Target: a lattice parameter c of 5.2847 Å ± 0.0040 Å for AlBPN (P3m1). Runs with PBEsol in Quantum ESPRESSO vary the pressure until the target is met. Runs are possible only at 0, 2, 4 and 8 GPa.

At 0 GPa, the first result is 5.3061 Å. With the value too high, the search turns to 4 GPa, because pressure usually shortens the lattice parameters. The run gives 5.2670 Å. A linear estimate places the target at about 2.2 GPa. Since 2 GPa is the nearest available setting, the next run uses it and gives 5.2860 Å. This lies within the tolerance, so the search ends after three runs.